A chosen melting point sought among crystals that contain gold

Sought among 11 crystals that contain gold: a melting point of 1363.4 K, within 50.0 K. Candidates are calculated one at a time with PBEsol in VASP. Melting points come from a machine-learned potential, with a correction to PBEsol. Below are the formation energies of all candidates, as calculated earlier.

```
candidate             formation energy (eV/atom)
YAu (CsCl type)                            -0.87
Ga2Au (antifluorite)                       -0.25
LaAu2 (Imma)                               -0.79
Al2Au (antifluorite)                       -0.46
GaAu (Pnma)                                -0.25
AlAu2 (I4/mmm)                             -0.36
AlAu (Pnma)                                -0.43
MgAu (CsCl type)                           -0.61
HfAu2 (I4/mmm)                             -0.63
ScAu2 (I4/mmm)                             -0.85
AuSn (Pnma)                                -0.20
```

Among crystals that contain gold, those with a higher formation energy have mostly had a lower melting point in earlier results, which guides the search.

Candidate 1 is ScAu2, with a melting point of 1717.1 K.

The value is above the target, so the next candidate has a higher formation energy. This is HfAu2 (-0.63 eV/atom), which gives 1821.3 K.

Against the rule of thumb, the result for HfAu2 moved away from the target. Formation energy alone does not decide it. Search continues. To bring the value down, we select AlAu2, whose formation energy of -0.36 eV/atom is higher, and obtain 790.8 K.

Linear estimate for formation energy: about -0.51 eV/atom. Next Al2Au, the nearest remaining at -0.46 eV/atom: 1207.5 K.

Below the target, so a lower formation energy is tried next. MgAu, at -0.61 eV/atom, gives 1352.3 K.

Close enough to 1363.4 K, so this is the crystal sought.